### Biaxial strain in the (001) plane required for a target volume per atom of In6TeSe4S (Cm)

Calculations with PBE+D3(BJ) in Quantum ESPRESSO 7.5 determine the biaxial strain in the (001) plane at which the volume per atom of In6TeSe4S (Cm) comes to 26.363 Å³, within 0.020 Å³. Settings other than -3.6, -2.4, -1.2 and 0 % are not available.

The search begins at 0 %, giving 26.293 Å³. The first run used an extreme setting and gave a value that is too low, which leaves settings on one side only. The next is −2.4 %, giving 26.454 Å³. By a straight line through the last two results, the target lies at about −1.0 %. Run at the nearest setting, −1.2 %: 26.354 Å³. The target 26.363 Å³ is met within the tolerance, which ends the search after three runs.